# Biaxial strain in the (0001) plane needed to reach a target mean nearest-neighbour distance for Rh3Pb2S2 (R-3m)

For Rh3Pb2S2 (R-3m), runs with PET-OMAD-S in UPET search for the biaxial strain in the (0001) plane that brings the mean nearest-neighbour distance to 2.4484 Å, within 0.0004 Å. Runs are possible only at -1.6, -0.8, 0, +0.8 and +1.6 %.

At 0 %, the first run gives 2.4513 Å. It is known that stretching a crystal usually moves its atoms apart. With the current value too high, that points to -1.6 %, and the run there gives 2.4471 Å. Drawing a straight line through the last two points puts the target near -1.10 %, so -0.8 % comes next and gives 2.4491 Å. No setting meets the tolerance. The neighbouring settings -1.6 % and -0.8 % bracket the target of 2.4484 Å, but neither result lies close enough. Closest is -0.8 %, at 2.4491 Å. A straight line between the two results reaches the target at about -1.08 %.